The question was at which biaxial strain in the (001) plane the mean nearest-neighbour distance of Si4Sn (Cm) came to 2.405 Å, within 0.001 Å. This was answered by MACE-MPA-0 calculations in MACE. The runs were limited to -2.4, -1.2, 0, +1.2 and +2.4 %. No other settings were possible.

The first run, at 0 %, gave 2.417 Å.
Since the value was too high and stretching a crystal usually moves its atoms apart, the setting was moved to −2.4 %. That run gave 2.403 Å.
Since the target fell between the runs at −2.4 % and 0 %, a run at −1.2 % was made next. Result: 2.410 Å.
Between the neighbouring settings −2.4 % and −1.2 % the result crossed the target, 2.405 Å, but neither run landed within the tolerance. Best result: −2.4 %, giving 2.403 Å. A straight-line estimate placed the target near −2.1 %.